Using HSE06@PBE in GPAW, the ionisation energy is calculated for one candidate after another, in order to find which of 13 films with (111) faces reaches 9.739 eV within 0.200 eV. Prior to the calculations, each crystal structure had been relaxed with r2SCAN. The table below lists the band gap of each candidate, as obtained in earlier calculations.

```
candidate      crystal structure             film  band gap (eV)
K2S(111)            antifluorite            8.5 Å            2.9
BaCl2(111)              fluorite            8.4 Å            6.6
Li2O(111)           antifluorite            5.3 Å            4.2
Li2Se(111)          antifluorite           17.4 Å            4.0
Mg2Si(111)          antifluorite           11.0 Å            1.0
Mg3P2(111)                 Pn-3m           10.4 Å            2.1
Cs2ZrI6(111)               Fm-3m            6.7 Å            3.3
Si(111)                  diamond  6.3 Å, H-capped            2.1
Cs2SnBr6(111)              Fm-3m            6.2 Å            2.9
CaF2(111)               fluorite            9.4 Å            8.7
Cs2SnCl6(111)              Fm-3m            6.0 Å            4.4
CdF2(111)               fluorite            9.3 Å            5.2
Cs2PtI6(111)               Fm-3m           19.5 Å            1.4
```

Among films with (111) faces, a larger band gap has in earlier results mostly gone with a higher ionisation energy, and the search is guided accordingly. The first candidate is Cs2SnBr6(111), whose ionisation energy comes out as 7.110 eV. To raise the result, the search moves to a larger band gap: CdF2(111), with 5.2 eV, gives 9.892 eV. The result matches the target of 9.739 eV within the tolerance, so this crystal is the one looked for, found after two runs.